In this part I wanted to find out at which biaxial strain in its plane the ionisation energy of Hf3TeSe5 (single layer) reaches 5.12 eV, within 0.02 eV. To answer this I ran calculations with PW91 in SIESTA 5.4.2. All structures were taken from an earlier relaxation with PBE. The settings available to me were -1.2, 0, +1.2 and +2.4 %, and no others.

My first run, at +2.4 %, gave 5.45 eV. Since I had started at one end of the range and the result was too high, I could only move in one direction. I chose 0 % next, and it gave 5.24 eV. A straight line through the last two runs reaches the target at about −1.4 %. The nearest setting I could use was −1.2 %, and it gave 5.12 eV. At −1.2 % I got 5.12 eV, which meets the target, so the search ended here after three runs.